**Setting the pressure to reach a chosen mean nearest-neighbour distance in S (P3_221)**

The aim is to find the pressure that gives S (P3_221) a mean nearest-neighbour distance of 2.1160 Å, to within 0.0004 Å. We run calculations with revPBE+D3 in SIESTA 5.4.2 to find it. Only the following settings are possible for the runs: 0, 1.5, 3 and 4.5 GPa.

We begin with a run at 0 GPa. It gives 2.1101 Å.

The search started at one end of the range, and the result was too low. That leaves only the settings on one side. I chose 3 GPa for the next run. The result was 2.1159 Å. This is within the tolerance of the target, so the search ends.